Search for the strain along [001] under uniaxial stress that sets the uniaxial stress of Sn (Ia-3)

This section searches for the strain along [001] under uniaxial stress that gives Sn (Ia-3) a uniaxial stress of 1.132 GPa, with a tolerance of 0.100 GPa. All runs use PET-MAD-S 1.6, as implemented in UPET 0.3.1. The available settings are limited to -2, -1, +1 and +2 %.

At −2 %, the first run yields −1.104 GPa. So far the value is too low. The next setting, +1 %, is chosen on the side indicated by the fact that more stretching needs more tensile stress, and it gives 0.559 GPa. A linear estimate from the last two runs places the target near +2.0 %. The closest setting that can be run is +2 %, and it gives 1.106 GPa. The target value 1.132 GPa is reached within the tolerance, which ends the search.